Calculations with PBEsol, performed in VASP, are used to determine the biaxial strain in the (001) plane at which Li3VO4 (Pmn2_1) attains a mean nearest-neighbour distance of 1.807 Å, within 0.001 Å. No settings other than -0.75, 0, +0.75 and +1.5 % are accessible to calculation.

At 0 %, the first run yields 1.805 Å. At this stage the result was too low. It is known that stretching a crystal usually moves its atoms apart. Accordingly, the search moved to +1.5 %, where the calculated value was 1.810 Å. Drawing a straight line through the two latest results gives about +0.60 % for the target. The run is made at +0.75 %, the nearest available setting, and yields 1.807 Å. This satisfies the tolerance. In total the search comprised three runs.